Selection of crystals that contain nitrogen by minimum direct gap

The aim is to identify, among 9 crystals that contain nitrogen, a crystal whose minimum direct gap is 2.2 eV within 0.1 eV. Calculations with PBE+D3 in Quantum ESPRESSO are performed on one candidate at a time. The calculations rest on crystal structures obtained beforehand by relaxation with PBEsol. The table below gives the mean atomic mass, known in advance, for every candidate.

```
candidate  structure  mean atomic mass (u)
Si3N4          Fd-3m                    20
GaInN2           R3m                    53
Ge3N4          Fd-3m                    39
AlGaIn2N4         Cm                    48
Si3N4         P6_3/m                    20
Sn3N4         P6_3/m                    59
SiGe5N8           Pm                    36
Si2GeN4           Cc                    26
Ge2SiN4       P2_1/m                    33
```

The choice of candidates rests on earlier findings for crystals that contain nitrogen, according to which their mean atomic masses and minimum direct gaps mostly vary in opposite directions. The initial candidate, Sn3N4, gives a value of 0.2 eV. Since the value falls short of the target, the search turns to a crystal with a lower mean atomic mass, namely Ge3N4 (39 u). The result is 2.2 eV. Accordingly, this is the crystal sought, and no further candidates need to be examined.